# Screening of point defects in crystals that contain selenium for a target change in volume per atom

To identify a crystal with a change in volume per atom of 1.0 % (tolerance 0.1 %) among 9 point defects in crystals that contain selenium, candidates were calculated sequentially with LDA in CP2K.

Values of distance to the site's neighbours for each candidate, from earlier calculations, are listed below.

```
candidate,crystal structure,defect,mean distance to neighbours (Å)
MoSeS,R3m,25% Cl,2.4715
Se,P3_121,11.1% Cl,2.7898
Sn2SeO3,R-3m,"P-doped, cell of 24 atoms",2.5239
HgSe,zinc blende,"S-doped, cell of 54 atoms",2.5442
MoSe2,P6_3/mmc,"6.25% P, −3% biaxial strain in the (0001) plane",2.3742
Al4TeSeS2,P3m1,"Sn-doped, cell of 32 atoms",2.5746
Ti2TeSe3,P3m1,"I-doped, cell of 24 atoms",2.7804
Cd4Hg2SeS5,P3m1,"Al-doped, cell of 36 atoms",2.3618
Bi5SbTe3Se3,P3m1,6.67% Co,2.5147
```

In earlier results for point defects in crystals that contain selenium, distance to the site's neighbours and change in volume per atom mostly increase together. Candidates are chosen accordingly.

P-doped Sn2SeO3 is calculated first and gives 0.5 %.

Too low. Moving to a larger distance to the site's neighbours, the next run is Sn-doped Al4TeSeS2 (distance to the site's neighbours 2.5746 Å), with a result of 0.9 %.

This is the required crystal. The search is complete after two runs.